This entry tracks the search for the biaxial strain in the (100) plane that brings the volume per atom of Ge2Bi2Te5 (Cm) to 34.45 Å³, within 0.05 Å³, using MACE-MPA-0 calculations in MACE 0.3.16. We only have calculations at -0.8, 0, +0.8 and +1.6 %, so those are the settings to choose from.

We start at 0 %, which gives 33.74 Å³.

The value so far is too low. Since stretching a crystal usually gives it more volume, the next setting to try is +0.8 %, which gives 34.09 Å³.

From the last two runs, a linear estimate gives roughly +1.62 %. The next run is at +1.6 %, the nearest available, and gives 34.45 Å³.

This lands within the tolerance around the target of 34.45 Å³, so no further runs are needed.